The question is at which biaxial strain in the (001) plane the volume per atom of ZrHfTi2O8 (Pm) reaches 19.20 Å³, within 0.01 Å³. We answer it with PBE calculations in VASP 6.6.1. Keep in mind that the calculations are available at -0.8, 0, +0.8 and +1.6 % and at no other settings.

Starting at −0.8 %, we obtain 19.08 Å³. The current value is too low, and stretching a crystal usually gives it more volume. This points to 0 % as the next setting. The run gives 19.14 Å³.

From a linear estimate through the last two points, the target should be reached at roughly +0.80 %. Running at the nearest setting, +0.8 %, gives 19.20 Å³. That meets the target within the tolerance, which ends the search after three runs.